Screening crystals that contain oxygen by minimum direct gap

Search across 11 crystals that contain oxygen. Target minimum direct gap: 4.04 eV ± 0.10 eV. Each candidate is run with HSE06 in VASP 6.6.1. The crystal structures used here had been relaxed with PBEsol.

Candidates with their known mean atomic mass:

| candidate | structure | mean atomic mass (u) |
|---|---|---|
| CsAuO | Cmcm | 115.3 |
| LuSc2AlO6 | P-6m2 | 38.8 |
| SbO2 | C2/c | 51.3 |
| BaHfFe2O6 | R3 | 52.4 |
| TiSi3O8 | R3m | 21.7 |
| TiRuBi2O6 | R3 | 66.3 |
| Mg5ZnO6 | Cmmm | 23.6 |
| Ba2HfPbO6 | Fm-3m | 75.6 |
| TiGe2SnO8 | Cmmm | 36.7 |
| ZnWO4 | P2/c | 52.2 |
| Zr2HfTiO8 | C222 | 44.7 |

Earlier results on crystals that contain oxygen show a trend: where mean atomic mass is higher, minimum direct gap is mostly smaller. Candidates are chosen with this in mind.

Starting with LuSc2AlO6, the minimum direct gap comes out as 5.31 eV. Result too high. Next candidate TiRuBi2O6, mean atomic mass 66.3 u, higher than before. Result 1.72 eV. A straight line through the last two results puts the target at a mean atomic mass of about 48.5 u. Closest remaining: SbO2 (51.3 u), giving 3.46 eV. Straight-line estimate for mean atomic mass: 46.3 u. Of the remaining crystals, Zr2HfTiO8 (44.7 u) comes closest. Result 4.59 eV. Search closed without a match. From the results so far and the selection rule, the wanted crystal should have a mean atomic mass between 44.7 u and 51.3 u, but none of the untried candidates falls in that range. Closest result: 4.59 eV for Zr2HfTiO8.